### Screening crystals of space group P31m by band gap

We look for a crystal with a band gap of 3.89 eV, within 0.20 eV. There are 10 crystals of space group P31m to choose from. Each candidate is calculated on its own, with LDA in CP2K 2026.2. The structures used here come from an earlier relaxation with r2SCAN, which is another method. The mean atomic mass of each candidate is already known. It is listed below.

```
candidate     mean atomic mass (u)
YIn5N6                       62.25
Ga3B2SbAs3N3                 51.61
AlIn5N6                      57.09
ScIn5N6                      58.59
Al5GaN6                      24.06
Si3Ge6SnPb2                  87.76
Al2GaB3N6                    20.01
Al6As5N                      45.88
Al6AsN5                      25.57
In5BN6                       55.75
```

For crystals of space group P31m, earlier results show that a higher mean atomic mass mostly goes with a smaller band gap. We use this to pick the next candidate.

The first candidate is Al6AsN5. The calculation gives 2.90 eV.

This is too low. So we pick a crystal with a lower mean atomic mass: Al2GaB3N6, with 20.01 u. It gives 4.01 eV.

This matches the target of 3.89 eV. The search ends here.